# Tuning the density of GaAlN2 (P3m1) through the biaxial strain in the (0001) plane

The biaxial strain in the (0001) plane is varied until the density of GaAlN2 (P3m1) lies within 0.01 g/cm³ of 4.84 g/cm³. The density is obtained with PBE in VASP 6.6.1. Only the settings -3, -2, -1 and 0 % are available for calculation.

The first run, at -1 %, gives 4.69 g/cm³.

The last result was too low. The relevant physical fact is that stretching a crystal usually lowers its density. Accordingly, -2 % was chosen next. This run gave 4.77 g/cm³.

A linear estimate gives about -2.9 %. The nearest setting that can be used is -3 %. It gives 4.84 g/cm³.

This result matches the target of 4.84 g/cm³ within the tolerance. The search ends here, after three runs.